Locating the share of La replaced by Y that yields the required volume per atom in La (fcc)

Runs with PET-OMAD-S in UPET are used to determine the share of La replaced by Y at which La (fcc) has a volume per atom of 32.60 Å³, within 0.10 Å³. Results can only be obtained for 0, 25, 50, 75 and 100 %.

Starting at 100 %, the result is 30.78 Å³.

With the first result too low at an end of the range, only one side of the settings was left to try. Setting 50 % came next and yielded 32.57 Å³. This lies within the tolerance, so the search ends here.